The question for this part of the work was at what pressure the lattice parameter a of VB2 (P6/mmm) comes to 2.955 Å, within 0.002 Å. We answered it with PBEsol calculations in the unnamed code. The set of settings we were able to run comprises 0, 5, 10 and 15 GPa and nothing else.

Our starting point was 0 GPa, where the calculation gave 2.981 Å. The value obtained so far was too high, and since pressure usually shortens the lattice parameters, the search moved to 5 GPa, which gave 2.967 Å.

From a linear estimate based on the last two runs we expected the target at about 9.3 GPa, so we ran at 10 GPa, the closest setting available, and obtained 2.954 Å. Since this is within the tolerance, the search was complete.